### Finding the shear strain between [110] and [001] that gives GaAs (zinc blende) a target minimum direct gap

Target: a minimum direct gap of 0.5 eV ± 0.1 eV for GaAs (zinc blende). The setting varied is shear strain between [110] and [001], and each run is a G0W0@PBE calculation in VASP. All structures were relaxed with PBEsol in an earlier step, and were not relaxed again for these calculations. The available settings are limited to 0, +2.25, +4.5 and +6.75 %.

At +4.5 %, the starting point, the result is 0.8 eV. Being too high, the first result leaves the direction open. A second run at +2.25 % returns 1.1 eV.

From a linear estimate the target should lie at roughly +6.8 %. The run is made at +6.75 %, the closest available setting, and returns 0.3 eV. No setting meets the target. The results for the neighbouring settings +4.5 % and +6.75 % lie either side of 0.5 eV, but neither falls within the tolerance. The closer of the two is +6.75 %, at 0.3 eV, and a straight line between them reaches 0.5 eV at about +5.8 %.